Among 10 crystals of space group C2, a crystal with an effective hole mass of 2.713 mₑ ± 0.060 mₑ is sought. Candidates are calculated one by one with PBEsol in Quantum ESPRESSO.

The minimum direct gap of each candidate, known from earlier calculations, is listed below.

| candidate | minimum direct gap (eV) |
|---|---|
| Ga3In2P5 | 1.2 |
| Ga2In3P5 | 1.0 |
| K2Hg3Pb2S8 | 1.2 |
| Al5Ga2As7 | 1.4 |
| KLiTa2O6 | 4.4 |
| K2Hg3Ge2S8 | 2.0 |
| Si2CO6 | 6.3 |
| InAlN2 | 1.0 |
| Ga4N3F3 | 1.4 |
| Zn6Te5Se | 1.1 |

For crystals of space group C2, earlier results indicate that the effective hole mass is mostly larger when the minimum direct gap is larger. This is used to select candidates.

First, KLiTa2O6 is calculated, giving 1.602 mₑ. This is too low, so a crystal with a larger minimum direct gap is next: Si2CO6, with a minimum direct gap of 6.3 eV. It gives 2.734 mₑ. This meets the target within the tolerance, and the search among the crystals ends here.